This record follows a search through 15 crystals of space group P-6 that contain nitrogen for a mean nearest-neighbour distance of 1.848 Å, within 0.010 Å. Each candidate is calculated in turn with r2SCAN, using the unnamed code. The following table lists the known mean atomic mass of each candidate.

```
candidate	mean atomic mass (u)
Ta2WN3	97.96
TaWN2	98.20
V3Ga3N8	33.86
TiTaVN3	53.63
TaMoN2	76.23
Hf3Sn3N8	71.69
ZrTaVN3	60.86
Ta2NbN3	82.80
Sc3V3N8	28.55
Ta2MoN3	83.31
V3In3N8	43.52
V3Al3N8	24.70
Ta2VN3	75.81
HfTaVN3	75.40
Hf3Si3N8	52.27
```

For crystals of space group P-6 that contain nitrogen, earlier results suggest that a higher mean atomic mass usually comes with a larger mean nearest-neighbour distance, and the search follows this. We start with Ta2VN3. Its mean nearest-neighbour distance is 2.049 Å. Since the result exceeds the target, the next choice is V3Ga3N8, whose mean atomic mass of 33.86 u is lower. It yields 1.788 Å. The last two results, joined by a straight line, suggest a mean atomic mass of about 43.50 u. Among those left, V3In3N8 (43.52 u) is closest. The result is 1.843 Å. That matches the target of 1.848 Å, so this crystal is the one sought.